Screening crystals of three elements for a given band gap

This section identifies which of 12 crystals of three elements reaches a band gap of 2.5 eV to within 0.2 eV. Each candidate is calculated in turn with HSE03 in VASP 6.6.1. All structures used here were relaxed beforehand with r2SCAN. The mean atomic mass of each candidate is already known and is listed below.

| candidate | structure | mean atomic mass (u) |
|---|---|---|
| TaNbAs4 | P2/m | 95.59 |
| NiPtAs4 | P2_1/c | 92.24 |
| LiAgCl2 | R-3m | 46.43 |
| CdZnS2 | Pmn2_1 | 60.48 |
| TaBiO4 | Cmmm | 75.65 |
| Mg2Cd3O5 | Imm2 | 46.58 |
| TiGeO4 | P321 | 30.75 |
| BeSO4 | F-43m | 17.51 |
| Zr2AlB6 | R-3m | 30.48 |
| Ga2InAs3 | Imm2 | 79.84 |
| Ca4As2Se | P-6m2 | 55.59 |
| TaRuSb | half-Heusler | 134.59 |

The choice of candidates follows a trend from earlier results for crystals of three elements: a higher mean atomic mass mostly comes with a smaller band gap. The calculation begins with BeSO4 and yields 7.6 eV. Since the result exceeds the target, the next candidate has a higher mean atomic mass. This is NiPtAs4 (92.24 u), which gives 0.0 eV. Linear estimation from the last two results points to a mean atomic mass of about 67.66 u. We take CdZnS2, whose mean atomic mass of 60.48 u is the closest available, and obtain 2.4 eV. With a result matching 2.5 eV, this crystal is the one sought, identified after three runs.